The task is to find, among 13 crystals that contain sodium, a crystal with a volume per atom of 18.424 Å³, within 0.800 Å³. The volume per atom is computed for one candidate after another, using PET-OMAD-S in UPET.

The mean atomic mass of each candidate is already known. It is listed below.

| candidate | structure | mean atomic mass (u) |
|---|---|---|
| Na2O | rutile | 20.66 |
| Na2Mg2CS | Pmm2 | 23.11 |
| NaNbO3 | R3m | 32.78 |
| NaLi3I4 | Pm-3m | 68.93 |
| NaHg | R-3m | 111.79 |
| NaTlSb2Te4 | C2/m | 122.66 |
| Na2BiSbSeS3 | Pmm2 | 68.98 |
| Na2Nb3TeS6 | P-62m | 53.72 |
| NaAgB2Se4 | I422 | 58.55 |
| NaLiZn3Te4 | F-43m | 81.83 |
| Na3HF2 | C2/m | 18.00 |
| Na2Cd3Se2S2 | Cmm2 | 67.25 |
| CsNaSe | half-Heusler | 78.29 |

Earlier results give us a guide for crystals that contain sodium. The mean atomic mass and the volume per atom mostly rise together in them. So a higher mean atomic mass points to a larger volume per atom.

Step 1: calculate Na2O. The result is 16.604 Å³. The last result lies below the target. We pick NaNbO3, since its mean atomic mass of 32.78 u is higher. Its result is 12.415 Å³. The result for NaNbO3 moved away from the target. This goes against the rule of thumb. Clearly the mean atomic mass is not all that counts. We continue the search. We are below the target. We therefore move to a higher mean atomic mass. The candidate NaAgB2Se4 has 58.55 u and gives 18.139 Å³. The crystal NaAgB2Se4 satisfies the target of 18.424 Å³ with 18.139 Å³. The search used three runs.